To find a crystal among 8 crystals of space group R-3m that contain platinum with a Fermi velocity of 3.36 ×10⁵ m/s, within 0.20 ×10⁵ m/s, the candidates were calculated one by one with PW91, using FLEUR. These calculations were based on structures that had earlier been relaxed with PBEsol. For all candidates, the mean atomic mass had already been established. It is listed below.

| candidate | mean atomic mass (u) |
|---|---|
| LaPt2Si | 139 |
| CuPt | 129 |
| FePt | 125 |
| AgPt | 151 |
| AuPt | 196 |
| PdPt3 | 173 |
| Fe2NiPt | 91 |
| NiPt | 127 |

Among crystals of space group R-3m that contain platinum, earlier results had shown that a higher mean atomic mass was mostly accompanied by a higher Fermi velocity. I used this to choose the next candidate.

The search began with PdPt3, which gave 3.71 ×10⁵ m/s. The value exceeded the target, and AgPt, whose mean atomic mass of 151 u was lower, was calculated next. It gave 8.50 ×10⁵ m/s. The calculation for AgPt did not follow the rule of thumb and led away from the target, so the mean atomic mass was not the only factor. Further candidates were then tried. Since the result was too high, the next candidate was chosen with a lower mean atomic mass. This was FePt (125 u), which gave 4.55 ×10⁵ m/s. The result was too high. A candidate with a lower mean atomic mass was therefore chosen, Fe2NiPt at 91 u, and it gave 3.54 ×10⁵ m/s. This crystal therefore matched the target of 3.36 ×10⁵ m/s, and the search was complete after four runs.